Calculations with LDA in GPAW 26.7.0 are used to find the biaxial strain in the (0001) plane at which the mean nearest-neighbour distance of MgHgS2 (R3m) comes to 2.457 Å, within 0.002 Å. Calculations can be carried out only at the following settings: -3, -1.5, 0, +1.5 and +3 %.

A first run was made at 0 %, giving 2.448 Å. Because stretching a crystal usually moves its atoms apart, a value that is too low indicates on which side the next setting should lie. The run is therefore made with +3 %. It gives 2.469 Å.

The linear estimate based on the last two runs is about +1.3 %. Since +1.5 % is the nearest available setting, it was chosen, giving 2.458 Å. This agrees with the target of 2.457 Å within the tolerance. The search is therefore completed, after three runs.

All completed runs are given in the following table, listed in the order in which they were made.

<table>
<tr><th>strain (%)</th><th>mean nearest-neighbour distance (Å)</th></tr>
<tr><td>0</td><td>2.448</td></tr>
<tr><td>3</td><td>2.469</td></tr>
<tr><td>1.5</td><td>2.458</td></tr>
</table>